I tried to determine the strain along [11-20] under uniaxial stress at which AlAgS2 (P3m1) reaches a transverse strain of -0.132 %, allowing a deviation of 0.030 %. All runs were done with PBEsol in VASP. Only -1, -0.5, +0.5 and +1 % could be used as settings in my runs.

At -1 %, where I began, the value came out as 0.252 %.

The value so far was too high. Since a crystal that is stretched in one direction usually shrinks across it, I moved to +0.5 %, which gave -0.126 %.

Since this lies within the tolerance, I took it as the final result and stopped.